**Finding the biaxial strain in the (001) plane that gives GeO2 (rutile) a chosen minimum optical phonon frequency**

The question is which biaxial strain in the (001) plane gives GeO2 (rutile) a minimum optical phonon frequency of 157.28 cm⁻¹, with a tolerance of 0.50 cm⁻¹. Runs with PBE in VASP 6.6.1 settle it. We can run the calculation only at 0, +0.8, +1.6 and +2.4 %.

We begin at 0 % and obtain 151.08 cm⁻¹. With the first run at the outermost setting and its value too low, all remaining settings lie on a single side. The calculation therefore continues with +0.8 %, which yields 153.76 cm⁻¹. A linear estimate from the last two runs places the target near +1.85 %. We run at +1.6 %, the closest available setting, and obtain 157.25 cm⁻¹. Here the result reaches the target of 157.28 cm⁻¹ within the tolerance, and the search ends.